At which strain along [001] under uniaxial stress does the mean nearest-neighbour distance of Li2Fe2AsP (P4mm) reach 2.353 Å, within 0.001 Å? To answer this, calculations with PBEsol in GPAW 26.7.0 are run at several settings. A run is possible at each of -2.25, -1.5, -0.75 and 0 %, and these are the only settings we can use.

Starting at 0 %, we obtain 2.369 Å. The result up to this point is too high. It is known that stretching a crystal usually moves its atoms apart, so the setting has to be shifted accordingly, and with −0.75 % the calculation gives 2.360 Å. If the last two results are joined by a straight line, the target falls at about −1.33 %. The closest setting on offer is −1.5 %, which gives 2.352 Å. This meets the target of 2.353 Å within the tolerance, and so the search is finished.